This section asks one question. What strain along [100] under uniaxial stress gives AlGa2InSb4 (Pmm2) a volume per atom of 30.025 Å³, within 0.020 Å³? Runs with PBEsol in the unnamed code settle it. The available settings are -1.5, -1, -0.5 and 0 %. No others can be used.

A first run at 0 % gives 30.125 Å³. A value that is too high calls for a change of setting. Since stretching a crystal usually gives it more volume, the change went toward -1 %. This gave 29.976 Å³. The last two runs define a straight line. It meets the target near -0.67 %. The nearest setting we can use is -0.5 %, which gives 30.052 Å³. The search stops here with no match. The results for -1 % and -0.5 % enclose the target of 30.025 Å³, but neither is close enough. Of the two, -0.5 % is closer, with 30.052 Å³. A linear estimate puts the target at about -0.68 %.